### Matching a desired volume per atom within a set of crystals that contain hydrogen

Which of 10 crystals that contain hydrogen reaches a volume per atom of 20.081 Å³, within 0.500 Å³? To answer this, I computed the volume per atom of one candidate at a time with PET-OMat-S in UPET. The table below gives the known mean atomic mass of every candidate.

| candidate | mean atomic mass (u) |
|---|---|
| KCrH3 (cubic perovskite) | 18.8 |
| CoHS2 (Cmcm) | 31.0 |
| ZnGeH6 (Imma) | 18.0 |
| K2FeAuH6 (P4/mmm) | 33.7 |
| Rb5H4Cl (I4/mmm) | 46.7 |
| Lu2H2C (I-4m2) | 72.8 |
| ScHO2 (Pa-3) | 19.5 |
| ZrH (P4_2/mmc) | 46.1 |
| Sr4AlGa3Si4H4 (P3m1) | 43.9 |
| Rb3NaH4 (Pmmm) | 35.4 |

I chose candidates using a trend seen in earlier results for crystals that contain hydrogen: those with a higher mean atomic mass mostly also have a larger volume per atom.

The first candidate was Sr4AlGa3Si4H4, for which I obtained a volume per atom of 18.976 Å³. The value falls short of the target. I therefore chose a candidate with a higher mean atomic mass, namely ZrH (46.1 u), and obtained 13.086 Å³. With ZrH, the value went the wrong way, despite the rule of thumb. I conclude that the mean atomic mass is not all that counts, and I continued with the remaining candidates. With the result too low, I selected Lu2H2C, which has a higher mean atomic mass of 72.8 u. It yielded 20.006 Å³. This matches the target of 20.081 Å³ within the tolerance, so the search ended here after three runs.